### How the transverse strain of MgZnO2 (P3m1) responds to strain along [0001] under uniaxial stress

This search looks for the strain along [0001] under uniaxial stress that brings the transverse strain of MgZnO2 (P3m1) to 0.685 %. A deviation of up to 0.060 % is accepted. All runs use PBE in SIESTA 5.4.2. Only the settings -2, -1, +1 and +2 % were available for the runs.

The first run, at +2 %, gives -0.533 %. The value obtained so far is too low. Since a crystal that is stretched in one direction usually shrinks across it, the search moves to -1 %. This run gives 0.326 %. Fitting a straight line to the last two runs points to about -2.3 %. We take -2 % as the nearest option. The result is 0.684 %. The result falls within the tolerance. In total, the search took three runs.

The following table repeats each run from the text above in sequence.

| strain (%) | transverse strain (%) |
|---|---|
| 2 | -0.533 |
| -1 | 0.326 |
| -2 | 0.684 |